## Finding the biaxial strain in the (001) plane that gives Ni3PtSi4 (Pm) the wanted density

Task: find the biaxial strain in the (001) plane at which the density of Ni3PtSi4 (Pm) reaches 7.69 g/cm³, within 0.01 g/cm³. We answer this with MACE-MPA-0 calculations in MACE. You can run the calculation at -0.5, 0, +0.5 and +1 %, but at no other setting.

The search starts at +0.5 %, with a result of 7.72 g/cm³. So far the result is too high. We use a known fact here: stretching a crystal usually lowers its density. This points to +1 %, which gives 7.69 g/cm³. The result is within the tolerance. The search is done.